The question was which of 8 crystals that contain potassium has a density of states near the Fermi level of 0.222 states/eV per atom, to within 0.030 states/eV per atom. I calculated the density of states near the Fermi level for one candidate at a time with TPSS in VASP 6.6.1. I should mention that the crystal structures were relaxed beforehand with r2SCAN, not with the method used here. The mean atomic mass of each candidate, which was already available, is shown in the table that follows.

| candidate | structure | mean atomic mass (u) |
|---|---|---|
| KYNb2O6 | P4/mmm | 41.0 |
| KZr2AlO6 | Fm-3m | 34.5 |
| KHgBr3 | cubic perovskite | 95.9 |
| K2PbClF6 | Fm-3m | 43.5 |
| KNa3Ga6 | I4mm | 52.6 |
| KLaRu2O6 | Imm2 | 47.6 |
| K2LiF6 | P-62m | 22.1 |
| KSrNbWO6 | F-43m | 49.9 |

I chose candidates with one trend in mind: in earlier results for crystals that contain potassium, those with a higher mean atomic mass tend to have a lower density of states near the Fermi level. First up was KLaRu2O6, at 0.312 states/eV per atom. With the result too high, I turned to KSrNbWO6, which has a higher mean atomic mass (49.9 u), and obtained 0.234 states/eV per atom. This crystal fits the target, so no further candidates needed checking.